**Adjusting biaxial strain in the (0001) plane to reach a chosen volume per atom in MoSeS (R3m)**

Which biaxial strain in the (0001) plane brings the volume per atom of MoSeS (R3m) to 18.280 Å³, within 0.040 Å³? Calculations with PET-OMat-S+D3(BJ), done in UPET, settle this. The choice of setting is limited to -1.5, -0.75, 0, +0.75 and +1.5 %.

Start at 0 %. The run gives 18.496 Å³. Result so far: too high. From physics, stretching a crystal usually gives it more volume. The search therefore continues with -1.5 %, which gives 18.077 Å³. A straight line through the last two runs reaches the target at about -0.77 %. The nearest available setting is -0.75 %. It gives 18.286 Å³. This is close enough. The search stops.

Each run described above appears in the table, in the order in which it was made.

```
strain (%)	volume per atom (Å³)
0	18.496
-1.5	18.077
-0.75	18.286
```